To find the thickness of a film with (001) faces at which the band gap of PbO2 (rutile) is 0.17 eV, within 0.07 eV, I ran a series of calculations with r2SCAN in VASP. Runs are possible only at 3.4, 5.1, 6.8 and 8.5 Å, so that is the set of settings to choose from.

My starting point was 3.4 Å, and the result there was 1.51 eV. Because the run at the end of the range already gave too high a value, the remaining candidates all lay on one side of it. Of those, 6.8 Å was next, and it gave 0.38 eV. Since the last step helped but did not go far enough, I pushed on to 8.5 Å, where the result was 0.18 eV. Since this lies within the tolerance, the search was complete after three runs.

To keep things in one place, I have collected all of those runs below, in the order they were made.

| thickness (Å) | band gap (eV) |
|---|---|
| 3.4 | 1.51 |
| 6.8 | 0.38 |
| 8.5 | 0.18 |